I used SevenNet-0 in SevenNet to find which of 13 films with (11-20) faces that contain nitrogen reaches a surface energy of 1.510 J/m². The tolerance was 0.070 J/m², and each run covered one candidate.

I looked up the mean nearest-neighbour distance for each candidate in earlier calculations. The table below lists them.

| candidate | crystal structure | film | mean nearest-neighbour distance (Å) |
|---|---|---|---|
| GaBN2(11-20) | P3m1 | 5.7 Å | 1.5636 |
| HfTaCN(11-20) | R3m | 9.5 Å | 2.1497 |
| HfTiN2(11-20) | P-6m2 | 4.5 Å | 2.0587 |
| HfTiNbN3(11-20) | P3m1 | 6.2 Å | 2.0576 |
| TiNb3N4(11-20) | P-6m2 | 7.4 Å | 2.1057 |
| TiTaCN(11-20) | R3m | 7.7 Å | 2.0676 |
| TiHgN2(11-20) | P3m1 | 3.4 Å | 1.8693 |
| WN2(11-20) | P6_3/mmc | 7.3 Å | 1.5521 |
| AlGaPN(11-20) | P3m1 | 5.3 Å | 1.9784 |
| NbMoCN(11-20) | P3m1 | 4.4 Å | 2.1093 |
| CaCN2(11-20) | R-3m | 3.7 Å | 1.4992 |
| NaTaN2(11-20) | R-3m | 4.7 Å | 2.1478 |
| CrN(11-20) | WC type | 5.4 Å | 1.8940 |

For films with (11-20) faces that contain nitrogen, earlier results link the two properties. Those with a larger mean nearest-neighbour distance mostly have a higher surface energy. I picked candidates on that basis. The first candidate is TiNb3N4(11-20). Its surface energy comes out as 2.247 J/m². The result is above the target. I moved to a crystal with a smaller mean nearest-neighbour distance, CrN(11-20) with 1.8940 Å. It comes out at 1.627 J/m². A straight line through the last two points suggests a mean nearest-neighbour distance of about 1.8541 Å. So I took TiHgN2(11-20), at 1.8693 Å, the closest remaining match. That gives 0.600 J/m². The short answer is that the search found nothing. In total it took three runs. Based on what we computed and on the search rule, the mean nearest-neighbour distance we need lies between 1.8693 Å and 1.8940 Å. I went through the candidates we had not tried yet. None of them has a mean nearest-neighbour distance in that range. The best we got was 1.627 J/m², for CrN(11-20).